### Lattice parameter c of TiNbAl6 (C2/m) as a function of share of Al replaced by Zn

The share of Al replaced by Zn at which TiNbAl6 (C2/m) has a lattice parameter c of 7.6016 Å (tolerance 0.0030 Å) is determined from a series of PBEsol calculations with VASP 6.6.1. Calculations are available only at 0, 5.56, 8.33 and 16.67 %.

The search begins at 8.33 % with a result of 7.6102 Å. This is too high. The direction of the dependence is not yet known, so a second run is made at 16.67 %. It gives 7.5957 Å. The search ends without a match. Settings 8.33 % and 16.67 % are neighbours and their results enclose 7.6016 Å, yet both fall outside the tolerance. Closest: 16.67 %, 7.5957 Å. Interpolated setting for the target: about 13.3 %.